# Finding the biaxial strain in the (010) plane that gives MgZnO2 (Pm) a target minimum direct gap

The question addressed here is what biaxial strain in the (010) plane gives MgZnO2 (Pm) a minimum direct gap of 3.742 eV, to within 0.009 eV. Each step is a calculation with GLLB-SC, carried out in GPAW. The crystal structures had been relaxed beforehand with PBEsol, not with the method used for these calculations. The available settings are limited to -1, 0, +1 and +2 %.

A first calculation at 0 % returns 3.918 eV. Too high so far. To establish the direction, a second point is taken at +1 %, which yields 3.829 eV. A straight line through the last two runs reaches the target at about +2.0 %. The nearest available setting is +2 %, which gives 3.736 eV. That lies close enough to 3.742 eV, and the search stops after three runs.